For CoNiSiGe (Pm), the aim is a strain normal to the plane of 1.032 %, within 0.100 %, and the biaxial strain in the (001) plane needed for it is sought through calculations with PBEsol in VASP. Runs could be performed at -1, -0.5, +0.5 and +1 % and at no other settings.

A first calculation at +0.5 % gives -0.492 %. Here the value was too low, and a crystal that is stretched in a plane usually gets thinner across it. The next setting chosen on that basis was -0.5 %, giving 0.511 %.

On a straight line through the two latest results, the target falls at about -1.02 %, and the run at -1 %, the nearest available setting, gives 1.036 %. The result falls within the tolerance, which concluded the search.